# Search over strain along [0001] under uniaxial stress for the wanted volume per atom of InAs (wurtzite)

For InAs (wurtzite), we are looking for the strain along [0001] under uniaxial stress that gives a volume per atom of 27.82 Å³ within 0.02 Å³. Each run is an LDA calculation in SIESTA. For now, the set of settings we can run is limited to 0, +1, +2 and +3 %.

At +3 %, the starting point, the result is 28.28 Å³. Our current value is too high, and stretching a crystal usually gives it more volume. That tells us which side to search, so the next setting was +1 %, giving 27.96 Å³. The linear estimate from the two most recent runs is about +0.1 %, so we went to the nearest available setting, 0 %. That gives 27.81 Å³. This meets the target of 27.82 Å³ within the tolerance, and the search is finished.